# In search of the right share of Ga replaced by Si: the lattice parameter c of Ga2AsP (R3m)

At which share of Ga replaced by Si does the lattice parameter c of Ga2AsP (R3m) reach 19.480 Å, within 0.030 Å? Calculations with MACE-MPA-0 in MACE 0.3.16 are used to answer this question. Calculations are available only at the following settings: 0, 7.14, 12.5 and 25 %.

Starting at 12.5 % gives a value of 19.389 Å. This is too low, and a single run does not show which way to go, so a second run is made at 25 %. It gives 18.936 Å. The last step went the wrong way, so the next run is at 7.14 %, on the other side. It gives 19.428 Å.

Since the value is approaching the target but has not reached it, the following run is at 0 %. It returns 19.495 Å. The value is acceptably close to 19.480 Å, and no further runs are required. For exactly 19.480 Å, interpolation between the runs gives a setting of about 1.60 %.